We want the share of Si replaced by Ti at which SiO2 (P6_3/mmc) has a lattice parameter a of 5.233 Å, with a tolerance of 0.030 Å. Each run is an r2SCAN calculation in VASP 6.6.1. For this question, the set of allowed settings is fixed: 0, 25, 50, 75 and 100 %.

The first setting tried is 25 %, which gives 5.364 Å. Too high. A single run does not say which way to change the setting, so the next run is at 0 %. It gives 5.236 Å. The run at 0 % gives 5.236 Å and meets the target. In total, two runs were made.